This search looks for the thickness of a film with (10-10) faces that brings the band gap of BP (wurtzite) to 0.873 eV within 0.020 eV, using Quantum ESPRESSO with PBEsol. The settings available for a run are 5.5, 8.3, 11 and 13.8 Å, and nothing in between.

Running at 13.8 Å first, we obtain 0.399 eV. With the first run at the end of the range already too low, every remaining candidate lies on one side. The workflow picks 11 Å and obtains 0.462 eV. The last step went the right way but not far enough, so we go further, to 8.3 Å. It gives 0.615 eV. We keep going the same way, now to 5.5 Å, since the last step did not reach the target. The result is 0.859 eV. This is within the tolerance of the target, so the search stops here.